Searching crystals of space group C2/m for a wanted Debye temperature

We looked for a crystal among 15 crystals of space group C2/m whose Debye temperature is 127.18 K, within 20.00 K, calculating one candidate at a time using SevenNet-0 in SevenNet 0.13.0. The table lists the mean nearest-neighbour distance of the candidates, as obtained in earlier calculations.

```
candidate,mean nearest-neighbour distance (Å)
LiInO,2.0320
Hf4CN3,2.2642
NbRe2Mo,2.7313
Ti5Cr2N7,2.0429
Mg5Cd2O7,2.1083
W3Mo2Si10,2.6075
In2Co3Bi2,2.6336
La2YAlO6,2.0674
Zn4Te2SeS,2.6989
Sn2Te2SeS,2.7511
Al2Ga2SiO8,1.8301
Bi4PIO4,2.4649
Bi4SbIO4,2.5072
Bi4AsIO4,2.4763
Sr2SiN2Cl2,2.2942
```

For crystals of space group C2/m, previous calculations suggest a simple rule: where the mean nearest-neighbour distance is larger, the Debye temperature is mostly lower. The next candidate is picked accordingly. A first calculation for Bi4PIO4 yields a Debye temperature of 220.60 K. The result lies above the target. We therefore moved to a larger mean nearest-neighbour distance and tried In2Co3Bi2 (2.6336 Å), which gives 213.62 K. Too high, so we looked for a larger mean nearest-neighbour distance. The choice is Sn2Te2SeS, whose mean nearest-neighbour distance is 2.7511 Å, and the result is 129.33 K. So this is the crystal we were after, and no further candidates need checking.